For Mn2WSn (Heusler), find the biaxial strain in the (001) plane at which the Fermi velocity comes to 2.717 ×10⁵ m/s within 0.020 ×10⁵ m/s. Each run is a calculation with PBE in VASP 6.6.1. At settings other than 0, +1.2, +2.4 and +3.6 %, no runs are possible.

Run one is made at +2.4 % and gives 2.603 ×10⁵ m/s. Too low so far. A second run at +1.2 %, needed to see the direction, gives 2.728 ×10⁵ m/s. Here the result meets the target of 2.717 ×10⁵ m/s within the tolerance, and the search is finished. For exactly 2.717 ×10⁵ m/s, interpolation between the runs suggests about +1.31 %.